The question is simple to state: what biaxial strain in the (100) plane gives Ti3NbO8 (P2/m) a strain normal to the plane of -1.775 %, to within 0.400 %? Calculations with SevenNet-l3i5 in SevenNet 0.13.0 provide the answer. For this question, I am limited to -3, -1.5, +1.5 and +3 %.

I begin at -3 %, which gives 3.727 %.

My result is too high at this point. Since a crystal that is stretched in a plane usually gets thinner across it, the next setting should be +1.5 %. It gives -1.888 %. That meets the tolerance, and the search is complete.